The question here is at which biaxial strain in the (110) plane the strain normal to the plane of CdZnS2 (P-4m2) reaches 1.6 %, within 0.2 %. We answer it with Stillinger-Weber calculations in LAMMPS. The settings available for a run are -1.6, -0.8, +0.8 and +1.6 %, and nothing in between.

Running at −0.8 % first, we obtain 0.8 %. The result so far is too low. Since a crystal that is stretched in a plane usually gets thinner across it, the next run moves to −1.6 %, which gives 1.6 %. That is close enough to 1.6 %, and the search ends after two runs.